For CsPbF3 (cubic perovskite), the biaxial strain in the (001) plane is changed until the band gap comes to 2.79 eV, within 0.02 eV. Method: PBE. Program: VASP. Runs are available only at -2, -1, 0, +1 and +2 %.

The first run is at 0 %. It gives 2.95 eV.

That is too high. One run does not show which way to go. A second run is made at +2 %. It gives 3.01 eV.

The last step moved away from the target. A run on the other side, at -1 %, gives 2.84 eV.

The last two runs, joined by a straight line, point to about -1.9 %. The closest available setting is -2 %, which gives 2.72 eV.

No available setting hits 2.79 eV. Between -2 % and -1 % the result crosses the target, but both ends fall outside the tolerance. Nearest: -1 %, 2.84 eV. Straight-line estimate: about -1.4 %.